Our target is a band gap of 0.769 eV, with a tolerance of 0.080 eV, somewhere among 12 crystals of space group R3m. We calculate the candidates one by one with TASK in VASP. All structures were first relaxed with r2SCAN and then used as they were.

We already have the mean atomic mass for all candidates, as listed here.

```
candidate   mean atomic mass (u)
HgO                          108
CdO                           64
MnAlSbS                       59
In5SbAs3P                     95
AlGa3Sb3P                     79
B4AsP3                        26
InGaZnO4                      45
Sc2AlIn2N5                    42
AlCdSbS                       73
Sc2GaIn2N5                    46
ZnO                           41
Ga7As3P4                      60
```

To choose the next candidate, the workflow relies on earlier results for crystals of space group R3m: in these, a higher mean atomic mass mostly comes with a smaller band gap.

1. First up is InGaZnO4, with a result of 2.689 eV.
2. That is too high, so the next candidate has a higher mean atomic mass: HgO, with 108 u. It gives 0.000 eV.
3. From a straight line through the last two points, the target should lie near a mean atomic mass of 90 u. Among the remaining candidates, In5SbAs3P (95 u) is closest, and it yields 0.000 eV.
4. Too low, so we choose a lower mean atomic mass. The next candidate is AlCdSbS (73 u), which gives 1.419 eV.
5. A linear estimate based on the last two results points to a mean atomic mass of about 83 u. The nearest candidate still available is AlGa3Sb3P, with 79 u. It gives 0.807 eV.

That settles it after five runs: this crystal is the one we were looking for.